Which of these 10 films that contain nitrogen has an ionisation energy of 3.357 eV, give or take 0.100 eV? We go through them one by one, computing the ionisation energy with HISS in the unnamed plane-wave code. The geometries used here come from an earlier relaxation with HSE06. From earlier calculations we already know the band gap of each candidate, which is listed here:

```
candidate      crystal structure    film  band gap (eV)
Ca2PN3(001)                 Cmce  11.2 Å          3.931
CdSiN2(010)               Pna2_1   6.7 Å          3.248
GeN2(001)                   Pa-3   4.7 Å          2.902
Ba2ZnAsN(010)             P2_1/m   8.3 Å          1.525
La2SeNF(110)                C2/m  15.1 Å          3.373
ZrZnN2(11-20)               P3m1   4.9 Å          3.198
ZnCN2(110)                 I-42d  12.4 Å          5.145
TaZn2N3(100)              Cmc2_1  14.6 Å          3.978
Zn2GaNO2(100)             Cmc2_1   4.8 Å          3.754
Ba3ZnN2O(110)             P4/mmm  14.4 Å          1.567
```

Earlier results for films that contain nitrogen show that a larger band gap mostly goes with a higher ionisation energy, and we use that to pick the next candidate.

The first calculation is for TaZn2N3(100), and the result is 6.606 eV.

We're above the target, so we pick Ba2ZnAsN(010), whose band gap of 1.525 eV is smaller. That gives 3.324 eV.

That matches the target of 3.357 eV, so this is the crystal the search was after.